Using optB88-vdW in SIESTA 5.4.2, we go through 8 crystals of space group Pm one by one, looking for a band gap of 0.61 eV within 0.04 eV. For each candidate, the formation energy from earlier calculations is as follows.

```
candidate    formation energy (eV/atom)
MgZn2CdO4                         -1.99
ZrTiSe3S3                         -1.18
Pb2SeSO6                          -1.21
V2W2Te7Se                         -0.18
ZrTiS6                            -1.39
Pt3IrSi3Ge                        -0.53
Sn4Se3S5                          -0.49
Ni2Pd4Ge2Sn                       -0.35
```

Among crystals of space group Pm, a higher formation energy has mostly gone with a smaller band gap in earlier results. We use that to guide the choice.

We start with V2W2Te7Se, which gives a band gap of 0.00 eV. Too low a value calls for a lower formation energy. The candidate Sn4Se3S5, with -0.49 eV/atom, is calculated next and gives 0.62 eV. That matches the target of 0.61 eV, and the search ends after two runs.